Among 9 crystals of space group R-3, we seek one whose minimum direct gap is 3.58 eV, to within 0.20 eV. Each candidate is calculated in turn with HSE06, using the unnamed code. The structures on which these results rest had been relaxed with PBEsol beforehand.

Each candidate's mean atomic mass is known already, and the table below lists it.

```
candidate,mean atomic mass (u)
YCu3Se3,73.78
C,12.01
Ba2LaTaO6,69.05
InCuC2O6,29.84
La2AlGaO6,47.05
MgGeO3,28.99
AlCuC2O6,21.05
AlGaO3,28.94
CdWF6,51.28
```

For crystals of space group R-3, earlier results indicate that the minimum direct gap is mostly smaller where the mean atomic mass is higher. The choice of candidate is guided accordingly. The first candidate is CdWF6. Its minimum direct gap comes out as 0.87 eV. The result falls short of the target. We therefore turn to AlCuC2O6, whose mean atomic mass is lower at 21.05 u, and obtain 3.46 eV. The value is within the tolerance of the target, and this crystal is the one sought.